## Screening tantalum vacancies in crystals that contain sulfur for a given defect formation energy

We search 9 tantalum vacancies in crystals that contain sulfur for a defect formation energy of 5.591 eV, within 0.050 eV, calculating one candidate after another with PBE+D3(BJ) as implemented in the unnamed code.

Each candidate's outward shift of the neighbours has been calculated before, and the values are gathered here.

| candidate | crystal structure | defect | mean outward shift of neighbours (Å) |
|---|---|---|---|
| TaMoS4 | P-6m2 | Ta vacancy, +1% biaxial strain in the (0001) plane, cell of 23 atoms | 0.03 |
| TaWSe3S | P3m1 | Ta vacancy, cell of 23 atoms | 0.03 |
| TaBiS4 | Cm | Ta vacancy, cell of 35 atoms | -0.08 |
| TaMoSeS3 | P3m1 | Ta vacancy, cell of 23 atoms | 0.03 |
| Ta2WMoS8 | Cm | Ta vacancy (site 1 of 2), cell of 23 atoms | 0.08 |
| TaMoTeS3 | P3m1 | Ta vacancy, cell of 23 atoms | 0.05 |
| Ta2PdSe3S3 | Cm | Ta vacancy (next to 3 S and 4 Se), cell of 26 atoms | 0.08 |
| TaWS4 | P-3m1 | Ta vacancy, cell of 47 atoms | 0.02 |
| TaMoSe2S2 | P-6m2 | Ta vacancy, cell of 23 atoms | 0.04 |

The choice is guided by earlier results for tantalum vacancies in crystals that contain sulfur: those whose outward shift of the neighbours is larger mostly have a defect formation energy that is higher.

The first candidate is the Ta vacancy in Ta2WMoS8, with a defect formation energy of 6.136 eV.

That is too high, so we turn to a crystal with a smaller outward shift of the neighbours: the Ta vacancy in TaMoTeS3, whose outward shift of the neighbours is 0.05 Å. It gives 5.661 eV.

The last two results, joined by a straight line, suggest an outward shift of the neighbours of about 0.05 Å. The closest remaining match is the Ta vacancy in TaMoSe2S2, with 0.04 Å, giving 5.679 eV.

This moves away from the target despite the rule of thumb, a reminder that the outward shift of the neighbours is only a rough guide. We continue with the Ta vacancy in TaMoSe2S2 set aside. With the result above the target, we try the Ta vacancy in TaMoS4, whose outward shift of the neighbours of 0.03 Å is smaller. Its result is 5.616 eV.

That makes it the crystal the search was after, and it ends after four runs.